Picking out one of the films that contain zinc by its electron affinity

The task is to pick, from 8 films that contain zinc, one with an electron affinity of 4.42 eV, allowing 0.05 eV either way. The electron affinity of each candidate is calculated with r2SCAN+D4 in the unnamed plane-wave code, one at a time. Keep in mind that a different method, r2SCAN, was used to relax the crystal structures before these calculations were done. We begin with what earlier calculations tell us: the band gap of every candidate, shown in the table below.

```
candidate	crystal structure	film	band gap (eV)
Zn2BeSe2S(11-20)	P3m1	5.7 Å	2.556
MgZn2Cd3O6(10-10)	P31m	15.2 Å	1.140
ZnSe(11-20)	wurtzite	8.1 Å	2.687
MgZn3Cd2O6(10-10)	P31m	15.3 Å	1.375
ZnCd2S3(100)	C2	12.0 Å	2.151
ZnHgTeSe(11-20)	P3m1	8.5 Å	1.524
MgZnSe2(11-20)	P3m1	8.3 Å	2.983
MgZn4S5(100)	Imm2	3.8 Å	3.497
```

A useful guide here comes from earlier results for films that contain zinc. In these, a larger band gap is mostly found together with a smaller electron affinity, and we chose candidates accordingly.

First we calculate MgZn4S5(100), which gives 2.97 eV. This is too low, so we next take a crystal with a smaller band gap: MgZn3Cd2O6(10-10), whose band gap is 1.375 eV. It gives 4.45 eV. The calculation for MgZn3Cd2O6(10-10) gives 4.45 eV, which meets the target. We needed two runs in all.